Using MACE 0.3.16 with MACE-MPA-0, I looked for the pressure at which the mean nearest-neighbour distance of ScTaO4 (Cmc2_1) came to 1.936 Å, allowing a deviation of 0.002 Å. The calculations could only be run at 0, 5, 10 and 15 GPa.

The first run, at 0 GPa, gave 1.969 Å. The result so far was too high, and pressure usually brings the atoms closer together. That pointed to 10 GPa as the next setting, which gave 1.944 Å. The last two runs, joined by a straight line, pointed to about 13.2 GPa. The closest setting I could use was 15 GPa, and it gave 1.935 Å. With that run inside the tolerance, the search was complete after three runs.